### Finding the pressure that gives Ga2BP3 (Imm2) the wanted mean nearest-neighbour distance

At what pressure does the mean nearest-neighbour distance of Ga2BP3 (Imm2) come to 2.08 Å, within 0.01 Å? This is settled by calculations with VASP 6.6.1 using PBEsol. Calculations are available only at 0, 5, 10 and 20 GPa, so the answer has to be drawn from these settings.

A calculation at 10 GPa provides the starting value of 2.05 Å.

The result so far was too low, and since pressure usually brings the atoms closer together, the next run used 0 GPa, which gave 2.10 Å.

Linear estimation from the two most recent results places the target near 4.0 GPa. The closest setting on offer is 5 GPa, where the result is 2.08 Å.

Since this meets the target of 2.08 Å within the tolerance, the search ended here, having required three runs in all.